This search concerns Sc3Al2N5 (R-3m): which biaxial strain in the (0001) plane gives a density of 4.207 g/cm³, within 0.010 g/cm³? Each run is a PBEsol calculation in Quantum ESPRESSO. We can only run the calculations at -1.2, 0, +1.2 and +2.4 %.

At 0 %, the first result is 4.291 g/cm³. Our value is too high, and stretching a crystal usually lowers its density. The search therefore moves to +1.2 %, where we get 4.209 g/cm³. That result is close enough to the target of 4.207 g/cm³, and we stop after two runs.